To find which of 10 crystals that contain antimony reaches a maximum atomic spin moment of 6.67 μB to within 0.20 μB, candidates were calculated in turn using PBE+U as implemented in VASP 6.6.1. For each candidate, the volume per atom had already been calculated. These values are as follows.

| candidate | volume per atom (Å³) |
|---|---|
| Ga2Fe2Sb2O9 (Pbam) | 13.70 |
| MnSbPO5 (C2/m) | 12.63 |
| Gd2Tl2Bi3Sb (P6/mmm) | 31.75 |
| GdCoSb (Pnma) | 20.74 |
| V2Sb2O7 (Imma) | 12.30 |
| ScCo2SbO6 (R3) | 11.41 |
| VNi2SbO6 (R3) | 10.83 |
| Mn3Cu2SbO8 (R-3m) | 11.88 |
| Mn2FeSbO6 (P2_1/c) | 11.20 |
| Li2V3SbO8 (R-3m) | 11.39 |

In earlier results for crystals that contain antimony, the volume per atom and the maximum atomic spin moment mostly rise together, and this relation guided which candidate came next. A calculation for ScCo2SbO6, the first candidate, yields 2.70 μB. The value being too low, the search turns to GdCoSb, which has a larger volume per atom (20.74 Å³). Its calculated value is 6.96 μB. The value being too high, the search turns to Ga2Fe2Sb2O9, which has a smaller volume per atom (13.70 Å³). Its calculated value is 4.30 μB. The search ended without a match. Taken together, the results and the rule that guided the search place the sought crystal at a volume per atom between 13.70 Å³ and 20.74 Å³, yet none of the remaining candidates falls within that interval. The closest value obtained was that of GdCoSb, at 6.96 μB.